# Required share of Ti replaced by Sn for a given mean nearest-neighbour distance of Na2TiO3 (C2/c)

I want to know at what share of Ti replaced by Sn the mean nearest-neighbour distance of Na2TiO3 (C2/c) comes to 2.207 Å, within 0.006 Å, and I determine this from MACE-MPA-0 calculations run in MACE. Only the following settings can be run: 0, 25, 50, 75 and 100 %.

My first setting was 0 %, which gives 2.094 Å.

I began at one end of the available settings. The value was too low, so the only settings left to try were on one side, and I continued with 50 %. It gave 2.130 Å.

The direction was right, but the step was too short. The next run is at 75 %, with 2.163 Å.

Closer, but still short of the target. Going further, to 100 %, gives 2.205 Å.

This value is acceptable, and I stopped the search.